Calculations with MEAM in LAMMPS are used to find the biaxial strain in the (110) plane at which the volume per atom of SiC (zinc blende) is 10.37 Å³, within 0.02 Å³. The available runs are restricted to 0, +1, +2 and +3 %, and no intermediate settings can be computed.

A first calculation at +3 % gives 10.78 Å³. The current value is too high. It is known that stretching a crystal usually gives it more volume. The search therefore moves to +2 %, which yields 10.63 Å³. A linear estimate from the last two runs gives about +0.3 %. Since 0 % is the nearest available setting, it is used next, yielding 10.36 Å³. The target, 10.37 Å³, is thus reached within the tolerance after three runs.